The aim here is to find which of 10 crystals of space group Pm-3m has a density of 6.70 g/cm³ within 0.10 g/cm³, calculating the density with SCAN in VASP 6.6.1 for one candidate at a time. Each candidate's mean atomic mass, available before the search, appears in the table below.

| candidate | mean atomic mass (u) |
|---|---|
| Sr4TeS3 | 71.8 |
| Te | 127.6 |
| CaB6 | 15.0 |
| Cd4Te3S | 108.1 |
| YB6 | 22.0 |
| Sr4Te3S | 95.7 |
| Sr3ZnO | 68.8 |
| Mg3PbSe4 | 74.5 |
| Sc3InC | 52.3 |
| NiRu3Si8 | 48.9 |

Earlier results for crystals of space group Pm-3m show that those with a higher mean atomic mass mostly have a higher density, and this guided the choice of candidates.

The first candidate is Sr4Te3S, whose density comes out as 4.49 g/cm³. Being too low, the result leads to Te, a candidate with a higher mean atomic mass of 127.6 u. Its calculation gives 6.74 g/cm³. This is the crystal that was sought, and the search ends here.